Which of 12 crystals that contain manganese has a maximum atomic spin moment of 4.53 μB, within 0.05 μB? The maximum atomic spin moment is calculated for one candidate at a time, with WC in SIESTA 5.4.2. Values of the mean nearest-neighbour distance from earlier calculations are given below for all candidates.

| candidate | mean nearest-neighbour distance (Å) |
|---|---|
| LaMnO3 (cubic perovskite) | 2.08 |
| Mg2Mn3O8 (C2/m) | 1.90 |
| MnFe2CoNi8 (Pmmm) | 2.46 |
| MnNi (CsCl type) | 2.49 |
| Mn2Cd2Te3Se (P3m1) | 2.86 |
| MnAu (CsCl type) | 2.75 |
| Mn3Cd2O8 (C2/m) | 1.93 |
| BaSrMnCoO5 (Pmmm) | 2.07 |
| MnFe2Ni8Pt (Pmmm) | 2.47 |
| MnRuO3 (R3c) | 1.94 |
| MnFeCoNi (Pmmm) | 2.45 |
| Mn3Zn4Au (Cmmm) | 2.62 |

Earlier results for crystals that contain manganese show that those with a larger mean nearest-neighbour distance mostly have a larger maximum atomic spin moment. This was used to guide the choice of candidates.

The first candidate is Mn3Zn4Au, and its maximum atomic spin moment comes out as 3.16 μB. With the result too low, Mn2Cd2Te3Se is taken next, as its mean nearest-neighbour distance of 2.86 Å is larger. It gives 4.50 μB. The target 4.53 μB is thereby met, so this crystal was taken as the one looked for.